Among 14 crystals of space group Fm-3m, we look for a maximum zone-centre phonon frequency without LO shift of 337.20 cm⁻¹, allowing a tolerance of 9.00 cm⁻¹. The maximum zone-centre phonon frequency without LO shift is computed with r2SCAN in GPAW, one candidate at a time.

As a starting point, the table below gives the volume per atom of each candidate, taken from earlier calculations.

| candidate | volume per atom (Å³) |
|---|---|
| Cs2LiInCl6 | 27.6 |
| Cs2LiLaCl6 | 30.7 |
| Li3Bi | 19.0 |
| Ca2FeH6 | 9.5 |
| Rb2SnCl6 | 29.0 |
| Cs2LiLuCl6 | 28.2 |
| Cs2TeI6 | 46.8 |
| Li3Ge | 15.1 |
| Na3Hg | 27.9 |
| Rb2PtI6 | 41.0 |
| ZrZn3 | 16.0 |
| Li3Sb | 17.7 |
| Li3Pb | 18.6 |
| Na3As | 22.2 |

The choice of the next candidate follows a tendency seen in earlier results for crystals of space group Fm-3m, where a larger volume per atom mostly goes with a lower maximum zone-centre phonon frequency without LO shift.

1. A first calculation for Cs2LiLuCl6 yields 286.86 cm⁻¹.
2. The value falls short of the target, so we turn to a smaller volume per atom and calculate Cs2LiInCl6 (27.6 Å³), which yields 283.47 cm⁻¹.
3. Against the expected trend, Cs2LiInCl6 moves the result away from the target, which shows that the volume per atom is not all that counts. We continue the search. With the result below the target, we continue with Na3As, whose volume per atom is smaller at 22.2 Å³. It gives 183.91 cm⁻¹.
4. The result for Na3As moved away from the target, against the rule of thumb, so the volume per atom is not all that counts. The search continues. Since the result is too low, the next candidate should have a smaller volume per atom. We choose Li3Pb, with 18.6 Å³, and obtain 338.80 cm⁻¹.

The search thus ends with this crystal, which meets the target within the tolerance.